The question is which pressure brings the band gap of CaHfO3 (cubic perovskite) to 3.532 eV, within 0.004 eV. Runs with LDA in PySCF are used to find it. Before these calculations, all structures were relaxed with PBEsol. The calculations are available only at the following settings: 0, 3, 6, 9 and 12 GPa.

The first run, at 3 GPa, gives 3.493 eV. The value falls short of the target. A second setting, 0 GPa, is tried to see how the result responds. It gives 3.469 eV.

The last two runs suggest, by a linear estimate, a setting of about 7.9 GPa. The closest available one is 9 GPa. It gives 3.533 eV. This result lies within the tolerance, so the search ends here.

For reference, the following table gathers the runs in their original order.

<table>
<tr><th>pressure (GPa)</th><th>band gap (eV)</th></tr>
<tr><td>3</td><td>3.493</td></tr>
<tr><td>0</td><td>3.469</td></tr>
<tr><td>9</td><td>3.533</td></tr>
</table>